We searched 11 crystals that contain lanthanum for a maximum zone-centre phonon frequency without LO shift of 709.0 cm⁻¹ within 20.0 cm⁻¹, calculating one candidate at a time with MACE-MPA-0 in MACE. The known mean atomic mass of each candidate:

```
candidate   structure  mean atomic mass (u)
La3YN           Pm-3m                 103.9
LaYTi2O6        P-3m1                  42.0
LaTiPb       P6_3/mmc                 131.3
Ca2LaTaO6        I4/m                  49.6
La2Ti2TeO5     P4/mmm                  58.1
La2CuSi        P4/mmm                  92.4
LaYRu4As4        C2/m                  93.2
La2LuYO6           Cm                  63.8
La2Al8Ru       P4/mmm                  54.1
LaIn2SbO6         R32                  58.6
LaTiAl2O6       I-42m                  33.7
```

Among crystals that contain lanthanum, a higher mean atomic mass has mostly gone with a lower maximum zone-centre phonon frequency without LO shift in earlier results. The choice follows this. The first candidate is La2CuSi, with a maximum zone-centre phonon frequency without LO shift of 197.9 cm⁻¹. Too low. Next is LaTiAl2O6, with the lower mean atomic mass of 33.7 u, giving 765.8 cm⁻¹. From a straight line through the last two points, the mean atomic mass should be near 39.6 u. We choose LaYTi2O6, with 42.0 u, and obtain 607.5 cm⁻¹. No untried candidate has a mean atomic mass between 33.7 u and 42.0 u, the range indicated by the results and the search rule. The search therefore ends after three runs without a match, with LaTiAl2O6 closest at 765.8 cm⁻¹.